Calculations with rigid-ion Morse in LAMMPS are used to find out at which share of Sn replaced by Zr the lattice parameter a of BaSnO3 (cubic perovskite) equals 4.13 Å, within 0.01 Å. Only the following settings are available for runs: 0, 33.3, 66.7 and 100 %.

At 33.3 %, the starting point, the result is 4.15 Å. The first value lies above the target. To learn which way to move, we add a run at 0 %, giving 4.13 Å. The value falls within the tolerance, so no further runs are needed. In all, the search took two runs.